## Sn2O3 (R-3): share of Sn replaced by Ge required for a given volume per atom

Calculations with rev-vdW-DF2 in Quantum ESPRESSO are used to find the share of Sn replaced by Ge at which the volume per atom of Sn2O3 (R-3) equals 14.6 Å³ to within 0.2 Å³. Calculations are restricted to the settings 0, 25, 50, 75 and 100 %.

Run 1 at 0 %: 17.3 Å³. Setting 25 % was chosen next. The first run, at the end of the available range, had given a value above the target, which leaves only settings on one side. The run with 25 % gives 16.5 Å³. A straight line through the two latest points meets the target near 84 %, so 75 % is chosen. Result: 14.6 Å³. The search ends here, since the result is close enough to the target. Total: three runs.

Below is the complete list of runs, in the order in which they were performed.

```
share replaced (%)	volume per atom (Å³)
0	17.3
25	16.5
75	14.6
```